At which biaxial strain in the (110) plane does GaAlN2 (P-4m2) reach a band gap of 2.83 eV, within 0.01 eV? PBEsol+D3 calculations in PySCF answer this. All structures had been relaxed with PBEsol first. Only the settings -1.5, 0, +1.5 and +3 % are available for runs.

Start at 0 %, which gives 2.79 eV.
This is too low. To find the direction, a second run at +1.5 % gives 2.61 eV.
Reversing direction, the run at -1.5 % gives 2.85 eV.
Neither -1.5 % nor 0 %, adjacent settings whose results straddle 2.83 eV, is within the tolerance. The nearer result is that of -1.5 %, 2.85 eV, and interpolating between the two gives roughly -1.0 %.